Finding the biaxial strain in the (001) plane for a set mean nearest-neighbour distance in Al2Ga3Sb4As (Cm)

The task is to find the biaxial strain in the (001) plane that brings the mean nearest-neighbour distance of Al2Ga3Sb4As (Cm) to 2.559 Å, within 0.001 Å. Each run uses MACE-MPA-0+D3(BJ) in MACE 0.3.16. Runs are possible at -3, -2, -1 and 0 % only.

Starting at 0 %, the calculation gives 2.578 Å. The value so far is too high. Since stretching a crystal usually moves its atoms apart, the search moves to −2 %, which gives 2.559 Å. This meets the target of 2.559 Å within the tolerance, so no further run follows.